Finding the pressure that gives TaCu3As2I2 (Cmm2) a chosen maximum zone-centre phonon frequency without LO shift

Which pressure gives TaCu3As2I2 (Cmm2) a maximum zone-centre phonon frequency without LO shift of 274.6 cm⁻¹, within 0.6 cm⁻¹? We answer this with PBEsol calculations in GPAW. We restrict the search to 0, 1.5, 3 and 6 GPa, since these are the only settings at which a run is possible.

We begin at 0 GPa, which gives 271.5 cm⁻¹.

Our first choice is the setting at one end of the range, and the result is too low. Only one side is left to search. We continue with 1.5 GPa, which gives 274.6 cm⁻¹. This result meets the target within the tolerance, and the search ends.